For SiGe2 (C2/m), the aim is a mean nearest-neighbour distance of 2.3896 Å, within 0.0030 Å. The question is what pressure gets there, and GFN1-xTB calculations in tblite 0.8.0 answer it. The search is confined to 0, 2, 4 and 8 GPa, as these are the only settings at which runs can be made.

At 0 GPa, the starting point, the result is 2.4602 Å. The result so far is too high, and physics points the way: pressure usually brings the atoms closer together. Moving accordingly to 2 GPa gives 2.4396 Å.

Going by a straight line through the last two runs, the target should be near 6.9 GPa. The nearest setting, 8 GPa, produces 2.3915 Å. With that, the target of 2.3896 Å is met within the tolerance after three runs.